## Locating the pressure at which AlCo (CsCl type) attains a required density of states near the Fermi level

This section describes a search for the pressure at which the calculated density of states near the Fermi level of AlCo (CsCl type) equals 0.426 states/eV per atom within 0.004 states/eV per atom. All runs used AM05 as implemented in Elk 10.4.9. The atomic positions and cell parameters used were those obtained from a previous PBE relaxation. Runs are available at 0, 5, 10, 15 and 20 GPa and at no other settings.

A calculation at 0 GPa gives a value of 0.451 states/eV per atom. Since the first run was made at an extreme setting and the value obtained was too high, the remaining settings all lie on one side. Of these, 10 GPa is the next, and it gives 0.404 states/eV per atom. A straight line through the last two runs reaches the target at about 5.3 GPa. The nearest available setting is 5 GPa, which gives 0.426 states/eV per atom. With the target of 0.426 states/eV per atom now matched within the tolerance, the search ends after three runs.